We wanted to find the share of P replaced by As at which LuScP2 (P4/mmm) had a density of 6.084 g/cm³, give or take 0.070 g/cm³. For that we ran PET-MAD-S 1.6 in UPET 0.3.1. Only the settings 0, 25, 50, 75 and 100 % are admissible for the calculations.

The first run, at 75 %, gave 6.806 g/cm³.

That was too high, and from one run we could not tell which way to move, so we ran a second one at 100 %. It gave 7.095 g/cm³.

That was the wrong way. The next run was at 25 %, on the opposite side, and came out at 6.201 g/cm³.

The direction was right, but we had not gone far enough. We continued to 0 %, which came out at 5.873 g/cm³.

In the end no setting worked. The target of 6.084 g/cm³ lay between the results for 0 % and 25 %, which were neighbours, but neither result fell within the tolerance. The closer one was 25 %, with 6.201 g/cm³. A straight line between the two results reached the target at about 16 %.